Searching crystals that contain arsenic for a target effective electron mass

Among 10 crystals that contain arsenic, I want one whose effective electron mass is 2.49 mₑ, within 0.01 mₑ. I run r2SCAN in VASP, one candidate after another.

Each candidate's band gap, taken from earlier calculations, is shown below.

<table>
<tr><th>candidate</th><th>structure</th><th>band gap (eV)</th></tr>
<tr><td>VZnAsO6</td><td>Cm</td><td>2.437</td></tr>
<tr><td>Al2Ga3As5</td><td>I-4m2</td><td>1.464</td></tr>
<tr><td>Al3GaIn2Sb5As</td><td>Cm</td><td>0.642</td></tr>
<tr><td>AlGa2In3As6</td><td>Cm</td><td>0.466</td></tr>
<tr><td>Al2InB3As6</td><td>Cm</td><td>0.410</td></tr>
<tr><td>Al6AsN5</td><td>P31m</td><td>3.483</td></tr>
<tr><td>Al2In4B2SbAs7</td><td>Amm2</td><td>0.471</td></tr>
<tr><td>B12BiSb2As3P6</td><td>Pm</td><td>0.688</td></tr>
<tr><td>AlIn4As4P</td><td>Cm</td><td>0.626</td></tr>
<tr><td>AlIn2As3</td><td>Imm2</td><td>0.810</td></tr>
</table>

Earlier results for crystals that contain arsenic show that those with a larger band gap mostly have a larger effective electron mass. I use this to choose candidates.

The first calculation, for AlGa2In3As6, gives 0.04 mₑ. Below target. The next choice is VZnAsO6, with a larger band gap of 2.437 eV, giving 2.49 mₑ. With 2.49 mₑ, VZnAsO6 meets the target. I needed two runs.